# A hunt through crystals that contain phosphorus for a given transverse speed of sound

We have 13 crystals that contain phosphorus and want one with a transverse speed of sound of 2.5 km/s, give or take 0.1 km/s. Each candidate gets its own PET-OMat-S calculation in UPET.

Below, each candidate appears with its known mean atomic mass.

```
candidate,mean atomic mass (u)
AlIn4SbAs5P (Cm),84
MnPBr (Pca2_1),55
Ga8SbAs2P5 (R3m),62
Al3Sb2P (Imm2),59
TaWMoP3 (Amm2),92
AlIn6As2P5 (R3m),73
LiPSe2 (P4/mmm),49
Al3SbAsP (P3m1),51
Ga4SbP3 (P6_3mc),62
NiMoP2 (P-3m1),54
MgSnBiP (I2_12_12_1),96
In3As2P (I-4m2),88
MnNiB2P2 (Pm),33
```

Among crystals that contain phosphorus, a higher mean atomic mass mostly goes with a lower transverse speed of sound, according to earlier results. The search uses this to pick its next candidate.

We begin with AlIn4SbAs5P, which gives 1.8 km/s.

The result falls short. The next candidate, Ga8SbAs2P5, has a lower mean atomic mass of 62 u and yields 3.0 km/s.

Drawing a straight line through the latest two points, we expect the target at a mean atomic mass of about 71 u. AlIn6As2P5, with 73 u, is the nearest choice and returns 2.6 km/s.

The result meets the target of 2.5 km/s, so this crystal is the answer.